To find the share of Ge replaced by Si that brings the band gap of Ge2AsP (single layer) to 2.61 eV (within 0.03 eV), I ran a series of GLLB-SC calculations with GPAW 26.7.0. The crystal structures were relaxed beforehand with PBE, not with the method used for these values. The settings available are 0, 16.7, 50, 83.3 and 100 %. No other values can be run.

Starting at 16.7 %, the run gives 2.42 eV. Too low, but a single run doesn't show the trend. A second run at 0 % gives 2.34 eV. Drawing a straight line through the last two points puts the target near 56 %. The closest setting I can use is 50 %, and it gives 2.62 eV. That meets the target within the tolerance, and the search ends here.